Determination of the share of Ni replaced by Pt that gives Co4Ni3Cu5 (Pmm2) a specified density

At which share of Ni replaced by Pt does the density of Co4Ni3Cu5 (Pmm2) come to 12.34 g/cm³, within 0.20 g/cm³? Calculations with PBE, performed in VASP, are used to answer this. Only the following settings can be evaluated: 0, 33.3, 66.7 and 100 %.

An initial run is made at 66.7 % and gives 11.26 g/cm³. With the value too low and only one run available, the correct direction is unknown. A run at 100 % gives 12.29 g/cm³. The result agrees with the target of 12.34 g/cm³ within the tolerance, so no further runs are needed.